At which strain along [100] under uniaxial stress does the density of TiVGe4 (F222) reach 7.20 g/cm³, within 0.01 g/cm³? We answer this with PET-MAD-S 1.6 calculations in UPET. Only the settings -1.6, -0.8, 0, +0.8 and +1.6 % are available for runs.

A first run at +0.8 % gives 7.13 g/cm³. So far the result is too low. We know that stretching a crystal usually lowers its density, so we move to -0.8 % and get 7.20 g/cm³. This is within the tolerance, so the search stops here.